This section searches 14 crystals of space group P3m1 that contain sulfur for an effective electron mass of 0.17 mₑ within 0.02 mₑ, calculating one candidate after another with PBE in Quantum ESPRESSO 7.5.

For each candidate, the band gap is available from earlier calculations. The values are these:

```json
[
  {"candidate": "KLiSO", "band gap (eV)": 0.70},
  {"candidate": "Mg3TeS2", "band gap (eV)": 1.29},
  {"candidate": "Zn3Cd3Se5S", "band gap (eV)": 0.62},
  {"candidate": "Zn7HgS8", "band gap (eV)": 1.52},
  {"candidate": "Na2Li2Se3S", "band gap (eV)": 0.46},
  {"candidate": "LaLuSO2", "band gap (eV)": 2.68},
  {"candidate": "Cd3HgS4", "band gap (eV)": 0.49},
  {"candidate": "Zn2Be2SeS3", "band gap (eV)": 2.06},
  {"candidate": "Pb8Te3Se4S", "band gap (eV)": 0.99},
  {"candidate": "MgZn7S8", "band gap (eV)": 2.18},
  {"candidate": "ZnHgS2", "band gap (eV)": 0.34},
  {"candidate": "ZnCd5SeS5", "band gap (eV)": 0.69},
  {"candidate": "Zn2SeS", "band gap (eV)": 1.39},
  {"candidate": "MgZn2Hg3S6", "band gap (eV)": 0.32}
]
```

Earlier results for crystals of space group P3m1 that contain sulfur show that those with a larger band gap mostly have a larger effective electron mass. This guides the choice of the next candidate.

The first run, on Zn2SeS, yields 0.13 mₑ. Since the value lies below the target, Zn2Be2SeS3 is chosen for its larger band gap of 2.06 eV. It yields 0.24 mₑ. From a straight line through the two latest results, the band gap sought is about 1.63 eV, so Zn7HgS8, whose band gap of 1.52 eV is nearest among those remaining, is calculated next. It gives 0.16 mₑ. With this result the crystal matches the target of 0.17 mₑ within the tolerance, and the search stops.